The question considered here is at which biaxial strain in the (001) plane the strain normal to the plane of ScInSiGeO7 (P1) reaches -0.5 %, to within 0.1 %. It is answered by calculations with PET-OMat-S+D3(BJ) in UPET. Calculations can be performed only at the following settings: -1, -0.5, +0.5 and +1 %.

Starting at +1 %, one obtains -1.0 %. At this stage the result is too low. It is known that a crystal that is stretched in a plane usually gets thinner across it, and the search therefore moves to +0.5 %, where the value is -0.5 %. This value lies within the tolerance, so no further runs are needed.